The task is to find, among 13 crystals of space group Pm-3m that contain carbon, a crystal with a lattice parameter a of 5.21 Å within 0.06 Å. We use PBEsol in SIESTA and treat the candidates one by one.

For every candidate the mean atomic mass is already known. The table gives it.

| candidate | mean atomic mass (u) |
|---|---|
| Hf3VC4 | 79.3 |
| La3PbC | 127.2 |
| Ti4C3N | 30.2 |
| Mn3SnC | 59.1 |
| Mn3AlC | 40.8 |
| Lu3AlC | 112.8 |
| Hf3TaC4 | 95.6 |
| V4C3N | 31.7 |
| La3InC | 108.7 |
| Zr4C3N | 51.9 |
| V4CN3 | 32.2 |
| Hf4C3N | 95.5 |
| MgNi3C | 42.5 |

Earlier calculations on crystals of space group Pm-3m that contain carbon reveal a trend: the crystals with a higher mean atomic mass mostly show a larger lattice parameter a as well. The search follows this trend.

A first calculation, for Ti4C3N, returns 4.28 Å. We are below the target and move to Hf3TaC4, whose mean atomic mass of 95.6 u is higher. This gives 4.56 Å. Too low a value calls for a higher mean atomic mass. With 127.2 u, La3PbC fits, and its calculation yields 5.20 Å. Here the result agrees with the target of 5.21 Å, which identifies this crystal as the one sought.